One at a time, candidates from 9 indium-doped crystals are calculated with r2SCAN in VASP, until one shows a change in volume per atom of 1.20 % within 0.09 %.

For each candidate, the distance to the site's neighbours is already known from earlier calculations:

| candidate | crystal structure | defect | mean distance to neighbours (Å) |
|---|---|---|---|
| Nb3Ge | Pm-3n | In-doped, cell of 32 atoms | 2.96 |
| ZnCd3Se4 | P-43m | In-doped, cell of 32 atoms | 2.67 |
| Al3Ru2 | I4/mmm | In-doped, cell of 45 atoms | 2.83 |
| SrHfSb2Te2 | P4mm | In-doped, cell of 24 atoms | 3.06 |
| TiIrO4 | Cmmm | In-doped, cell of 24 atoms | 2.12 |
| ZrSiC2 | R3m | In-doped, cell of 28 atoms | 2.31 |
| SiGe3C4 | P-43m | In-doped, cell of 32 atoms | 2.16 |
| Si3Ge2SnN8 | Pm | In-doped, cell of 28 atoms | 2.05 |
| Li2CdPb | Heusler | In-doped, cell of 32 atoms | 2.98 |

The choice is guided by a trend seen in earlier results for indium-doped crystals: those with a larger distance to the site's neighbours mostly show a smaller change in volume per atom.

The first candidate is In-doped Si3Ge2SnN8, with a change in volume per atom of 3.21 %. That is too high, so a crystal with a larger distance to the site's neighbours comes next: In-doped Al3Ru2, whose distance to the site's neighbours is 2.83 Å. It gives 1.21 %. Since the value is within the tolerance, this crystal is the answer, and no further crystals need to be checked.